Calculations with PET-OMat-S in UPET were used to find which of 11 crystals of space group P6/mmm that contain silicon has a maximum zone-centre phonon frequency without LO shift of 486.9 cm⁻¹, within 9.0 cm⁻¹. We calculated one candidate at a time. The mean nearest-neighbour distance of each candidate is known from earlier calculations and is listed below.

| candidate | mean nearest-neighbour distance (Å) |
|---|---|
| HfPt6Si6 | 2.515 |
| TiFe6Si6 | 2.399 |
| TaFe6Si6 | 2.395 |
| Co6MoSi6 | 2.358 |
| HfFe6Si6 | 2.408 |
| YCd3Si2 | 2.918 |
| MgCo6Si6 | 2.360 |
| LaFe3Si2 | 2.490 |
| ZrFe6Si6 | 2.412 |
| LaOs3Si2 | 2.604 |
| YIn3Si2 | 3.021 |

Among crystals of space group P6/mmm that contain silicon, a larger mean nearest-neighbour distance mostly goes with a lower maximum zone-centre phonon frequency without LO shift, according to earlier results. We use this to guide the search.

TiFe6Si6 was calculated first and gave a maximum zone-centre phonon frequency without LO shift of 476.6 cm⁻¹.

With the result below the target, we turned to MgCo6Si6, whose mean nearest-neighbour distance of 2.360 Å is smaller. It yielded 502.5 cm⁻¹.

The last result exceeded the target. We therefore moved to a larger mean nearest-neighbour distance and calculated TaFe6Si6 (2.395 Å), obtaining 482.7 cm⁻¹.

It is therefore the crystal that was looked for. The search required three runs.